The aim is to find the biaxial strain in the (0001) plane at which Sr3Hf2SnO9 (P-3m1) has a band gap of 4.006 eV within 0.020 eV, using PBEsol calculations in VASP 6.6.1. Runs are available only at -1.6, -0.8, 0, +0.8 and +1.6 %.

The search starts at 0 %, where the value is 4.240 eV.

Above target. A second point at +1.6 % is needed to see the direction and gives 4.001 eV. The value falls inside the tolerance, and the search ends here.